## Screening crystals of space group C2/m that contain tin for a particular Debye temperature

Calculations with MACE-MPA-0 in MACE 0.3.16 are used to identify which of 9 crystals of space group C2/m that contain tin reaches a Debye temperature of 149.4 K, within 20.0 K. The candidates are treated one at a time.

For each candidate, the mean nearest-neighbour distance is already known from previous calculations:

```
candidate,mean nearest-neighbour distance (Å)
GeSnBi4Te8,3.0431
HfSiSn2O8,1.9189
TiSiSn2O8,1.8926
GeSn3O8,1.9862
CdCu2SnO4,1.9401
ZrSiSn2O8,1.9236
Mg2GeSn2O8,1.9826
NaSn2BiO6,2.0743
CuSnO3,1.9574
```

In crystals of space group C2/m that contain tin, as earlier calculations show, a larger mean nearest-neighbour distance mostly coincides with a lower Debye temperature. The search takes this tendency as its guide.

The search starts with ZrSiSn2O8, which gives 606.2 K.

The result exceeds the target, and the search turns to a larger mean nearest-neighbour distance. The choice is GeSnBi4Te8, at 3.0431 Å, which yields 111.8 K.

Too low, then. Moving to a smaller mean nearest-neighbour distance leads to GeSn3O8 (1.9862 Å), for which the calculation returns 550.3 K.

The last result lies above the target, which points to a crystal with a larger mean nearest-neighbour distance. NaSn2BiO6, at 2.0743 Å, produces 287.3 K.

No crystal emerged from this search. According to the results and the rule that steered it, the crystal in question ought to have a mean nearest-neighbour distance of between 2.0743 Å and 3.0431 Å, but none of the candidates still untried lies there. The nearest value, 111.8 K, belonged to GeSnBi4Te8.